In this example we search 9 zinc vacancies for a defect formation energy of 4.32 eV, allowing 0.20 eV, and we calculate the defect formation energy of one candidate at a time with PET-OMat-S in UPET 0.3.1.

The table below gives the outward shift of the neighbours of every candidate, taken from earlier calculations.

| candidate | crystal structure | defect | mean outward shift of neighbours (Å) |
|---|---|---|---|
| MgZn2S3 | R3m | Zn vacancy (site 2 of 4), cell of 35 atoms | 0.057 |
| Zn5Te2Se2S | R3m | Zn vacancy (next to 4 Te), cell of 29 atoms | -0.230 |
| ZnCdSe2 | R3m | Zn vacancy, cell of 27 atoms | -0.033 |
| ZnSiO3 | R32 | Zn vacancy, cell of 39 atoms | 0.067 |
| ZnCdO2 | P3m1 | Zn vacancy (site 1 of 2), cell of 31 atoms | 0.249 |
| ZnSnO3 | R32 | Zn vacancy, cell of 39 atoms | 0.129 |
| Ti2Zn | I4/mmm | Zn vacancy, cell of 26 atoms | -0.013 |
| Zn3TeSeS | P3m1 | Zn vacancy (next to 4 Te), cell of 35 atoms | -0.244 |
| ZnBeSe2 | P3m1 | Zn vacancy, cell of 35 atoms | -0.146 |

Among zinc vacancies, a larger outward shift of the neighbours has mostly gone together with a higher defect formation energy in earlier results. We use this trend to decide which candidate to try next.

The first candidate is the Zn vacancy in ZnCdSe2, and the calculation gives a defect formation energy of 3.20 eV. To raise the result, a candidate with a larger outward shift of the neighbours is selected: the Zn vacancy in ZnSiO3 (0.067 Å), giving 4.19 eV. With this result inside the tolerance, we have found the crystal we were looking for.